Task: find the share of Se replaced by S that gave ZnSe (wurtzite) a lattice parameter a of 3.790 Å, to within 0.010 Å. The calculations were done with LDA in CP2K. Only 0, 25, 50, 75 and 100 % were open to calculation, so the answer had to be chosen from among these values.

A first run was made at 0 %. It gave 3.943 Å. With the first run at the end of the available range and its result too high, every remaining candidate lay on one side. We took 50 % next and obtained 3.844 Å.

A straight line through the last two runs reached the target at about 77 %. The nearest available setting was 75 %, which gave 3.795 Å. The result was close enough to 3.790 Å, within the tolerance, and the search stopped here.